**Biaxial strain in the (010) plane needed for a target volume per atom of HfAlGaMoO8 (Cm)**

This search varies the biaxial strain in the (010) plane for HfAlGaMoO8 (Cm). The target volume per atom is 12.21 Å³, within 0.04 Å³. Each run is a calculation with r2SCAN in VASP 6.6.1. Calculations can be done at -2.4, -1.2, 0, +1.2 and +2.4 % and at no other setting.

First run at +2.4 %. Result: 12.64 Å³.

The value so far is too high. Since stretching a crystal usually gives it more volume, the next setting is +1.2 %. It gives 12.44 Å³.

From the last two runs, a straight line puts the target at about -0.2 %. At 0 %, the closest setting, the run gives 12.24 Å³.

This is close enough. The search stops.